The question here was which of the 10 films with (110) faces reaches an electron affinity of 4.117 eV to within 0.100 eV. I used WC in Quantum ESPRESSO and calculated the candidates one after the other. Before these calculations, I had relaxed the crystal structures with r2SCAN. I started from earlier calculations of the band gap, which I collected for all candidates in this table:

```
candidate      crystal structure             film  band gap (eV)
AlAs(110)            zinc blende            8.0 Å          1.132
GaInS3(110)                 C2/m           11.0 Å          0.201
BaO2(110)                 I4/mmm           16.0 Å          2.150
Na3BrCl2(110)             I4/mmm           11.4 Å          4.681
SiC(110)             zinc blende  9.2 Å, H-capped          1.929
CdSnP2(110)                I-42d            8.3 Å          0.904
Li2SiO3(110)              Cmc2_1           14.0 Å          4.391
CdGeP2(110)                I-42d            8.1 Å          0.913
Ta2O5(110)                  C2/c            9.1 Å          3.074
NaSbO2(110)                 C2/c            9.2 Å          1.845
```

Earlier results for films with (110) faces show that those with a larger band gap mostly have a smaller electron affinity. I used this to guide my choice. The search started with NaSbO2(110), whose electron affinity turned out to be 2.195 eV. Since the result was below the target, I moved to a smaller band gap and tried GaInS3(110) (0.201 eV), which gave 5.334 eV. From a linear estimate based on the last two results, the target should lie near a band gap of 0.838 eV. The closest remaining candidate was CdSnP2(110), at 0.904 eV, which gave 4.349 eV. A straight line through the last two results puts the target at a band gap of about 1.070 eV. Of the candidates left, AlAs(110) (1.132 eV) comes nearest, and it gave 4.236 eV. In the end, the search gave no crystal in the range I needed. My results and the search rule placed the wanted band gap between 1.132 eV and 1.845 eV, and none of the candidates still open to me has a value there. The nearest result I obtained belongs to AlAs(110), with 4.236 eV.